This section looks for the share of Br replaced by Cl that gives LaBr3 (P6_3/m) a density of 4.961 g/cm³, allowing a tolerance of 0.060 g/cm³. The calculations were carried out with PET-MAD-S 1.6+D3(BJ) in UPET 0.3.1. For this part of the report, the only settings that could be modelled were 0, 16.7, 66.7, 83.3 and 100 %.

The first run, at 66.7 %, gives 4.341 g/cm³.

This is too low. One result is not enough to tell which way to move, so a second run was done at 83.3 %, and it gives 4.110 g/cm³.

The last two runs, joined by a straight line, point to about 22 %. At 16.7 %, the closest setting to that, the value is 4.927 g/cm³.

This lies close enough to the target of 4.961 g/cm³, and the search was therefore stopped after three runs.